### Searching among films that contain oxygen for a crystal with a chosen electron affinity

This search looks among 11 films that contain oxygen for an electron affinity of 3.1 eV within 0.1 eV. Each candidate is calculated in turn with HSE06@PBE in GPAW. These results rest on structures relaxed earlier with PBE. Each candidate's band gap, taken from earlier calculations, appears in the following table.

```
candidate         crystal structure                    film  band gap (eV)
Si3GeO8(010)                   Cmmm                   9.1 Å           4.03
SiGeO4(001)                  P2_1/c                   9.4 Å           4.44
Al2O3(11-20)                    R-3                   4.8 Å           5.13
Li2TaSbO6(11-20)                R-3                   5.2 Å           4.18
ZnBeO2(11-20)                  P3m1                   5.9 Å           4.32
ZrO2(001)                         –  14 Å, O at the surface           5.04
KAlMo2O8(10-10)               P-3m1                   4.9 Å           1.99
Zn3SO2(100)                    Imm2                   7.0 Å           3.23
LiPbIO(010)                    C2/m                   4.1 Å           4.08
Sr2MgB2O6(100)                 C2/m                   8.0 Å           4.77
TaAlO4(110)                    C2/m                  10.9 Å           5.67
```

Guiding the choice is a rule from earlier results for films that contain oxygen: as band gap rises, electron affinity mostly falls.

1. For the first candidate, SiGeO4(001), the electron affinity comes out at 4.1 eV.
2. Since the result is above the target, Al2O3(11-20) is chosen next for its larger band gap of 5.13 eV. Its result is 3.1 eV.

Being within the tolerance, this crystal concludes the search.